### Finding the pressure that gives La2Ti3ZnO10 (I-4m2) the wanted density

The question was at which pressure the density of La2Ti3ZnO10 (I-4m2) reached 5.397 g/cm³, within 0.030 g/cm³. I answered it with calculations using PET-OMat-S in UPET. Runs were possible at 0, 4, 8 and 12 GPa and at no other settings.

The starting point was 8 GPa, and the run there gave 5.620 g/cm³. With the result too high, I used the fact that pressure raises the density to pick the side of the next step. 0 GPa gave 5.308 g/cm³.

A linear estimate from the previous two points gave about 2.3 GPa. I ran the nearest available setting, 4 GPa, which gave 5.471 g/cm³. The target of 5.397 g/cm³ could not be reached with the available settings. It sat between the results for the adjacent settings 0 GPa and 4 GPa, neither of which was within the tolerance. 4 GPa was the closer one, at 5.471 g/cm³, and linear interpolation suggested about 2.2 GPa.